### Selection from crystals that contain germanium by mean nearest-neighbour distance

Candidates: 11 crystals that contain germanium. Target: a mean nearest-neighbour distance of 1.71 Å, within 0.04 Å. Method r2SCAN, code unnamed, one candidate per run.

For all candidates, the mean atomic mass is known beforehand:

| candidate | structure | mean atomic mass (u) |
|---|---|---|
| Ge5Sn3 | Pm | 89.91 |
| Si2Ge3Sn | Cc | 65.46 |
| Hf2SiGeSe2 | P-4m2 | 102.61 |
| Nb4GeC3 | P-43m | 60.04 |
| Si7Ge5 | P3m1 | 46.65 |
| Si9GeSnC | Cm | 38.01 |
| Ge4SnPb3 | I-42m | 128.85 |
| Au6GeSn | Pmm2 | 171.64 |
| Si3GeO8 | R3m | 23.74 |
| Ti2SiGeO8 | C2 | 27.04 |
| Ti2MoGe2 | P4/mbm | 67.39 |

Among crystals that contain germanium, a higher mean atomic mass mostly goes with a larger mean nearest-neighbour distance, according to earlier results. The search uses this.

Run 1 is Hf2SiGeSe2. Its mean nearest-neighbour distance is 2.70 Å. To bring the value down, Si3GeO8 is taken next, with a lower mean atomic mass of 23.74 u. It gives 1.61 Å. Joining the last two results by a straight line, the target corresponds to a mean atomic mass near 30.98 u. Next is Ti2SiGeO8, at 27.04 u, giving 1.70 Å. This is the crystal that was looked for, after three runs.